The question here is which of 11 crystals that contain tungsten has a bulk modulus of 118 GPa, within 3 GPa. The bulk modulus is calculated with r2SCAN+rVV10 in the unnamed plane-wave code, one candidate at a time.

The formation energy of each candidate is known from earlier calculations and is listed below.

```
candidate  structure  formation energy (eV/atom)
WTeSe         P6_3mc                      −0.320
WMoO6         Pmn2_1                      −2.164
WMoSe4         P-6m2                      −0.685
W4Te5S3           Cm                      −0.390
W4Te3S5           Cm                      −0.624
WPbSe4        I4_1/a                      −0.295
WMoSe6          Amm2                      −0.033
WSe3            Cmcm                       0.014
WMoO4          P-6m2                      −2.083
WMoSe2S2        P3m1                      −0.846
W3MoO8         P-6m2                      −2.088
```

The choice is guided by what earlier results show for crystals that contain tungsten: where the formation energy is higher, the bulk modulus is mostly lower.

1. Starting with W4Te5S3, we obtain 44 GPa.
2. The value lies below the target. The next candidate, W3MoO8, has a lower formation energy of −2.088 eV/atom and yields 118 GPa.

This crystal is the one the search was for. It took two runs to find it.